Using LDA in SIESTA, we search for the biaxial strain in the (0001) plane that gives Ti2Ta3WN6 (P3) a volume per atom of 10.621 Å³, within a tolerance of 0.030 Å³. Only the settings -1.2, 0, +1.2 and +2.4 % can actually be computed here.

Starting at -1.2 %, we obtain 10.424 Å³. So far the result is too low. We know that stretching a crystal usually gives it more volume. That points us to +1.2 %, and this run gives 10.824 Å³. The last two runs, joined by a straight line, point to roughly 0.0 %. We take 0 %, the nearest option, which gives 10.622 Å³. This is within the tolerance, and no further runs are needed.

The following table gathers the runs discussed above and keeps the order in which they were run.

```
strain (%)  volume per atom (Å³)
-1.2                      10.424
1.2                       10.824
0                         10.622
```